Using PBEsol in Quantum ESPRESSO 7.5, the biaxial strain in the (0001) plane was adjusted from run to run to bring the volume per atom of SiSn (P-6m2) to 26.713 Å³, within 0.070 Å³. The available settings are limited to -2.4, -1.6, -0.8 and 0 %.

The first run, at 0 %, gives 26.869 Å³. It is known that stretching a crystal usually gives it more volume. As the value at this point was too high, −0.8 % was chosen next and returned 26.520 Å³. Between the neighbouring settings −0.8 % and 0 % the result passes through 26.713 Å³, but no available setting lands within the tolerance. The best is 0 %, which gave 26.869 Å³. By linear interpolation the target would be reached at about −0.36 %.